# Finding the biaxial strain in the (0001) plane that gives BN (P6_3/mmc) the wanted mean nearest-neighbour distance

The task was to determine the biaxial strain in the (0001) plane that brings the mean nearest-neighbour distance of BN (P6_3/mmc) to 1.444 Å within 0.001 Å. I used r2SCAN+rVV10 in VASP for this. The calculations can only be carried out at -0.5, 0, +0.5 and +1 %, so the answer is limited to these settings.

I began at -0.5 %, which gave 1.437 Å. It is known that stretching a crystal usually moves its atoms apart. As the value was too low, the next run used 0 %, and the result was 1.444 Å. As this is within the tolerance, no further runs were needed. The search took two runs in total.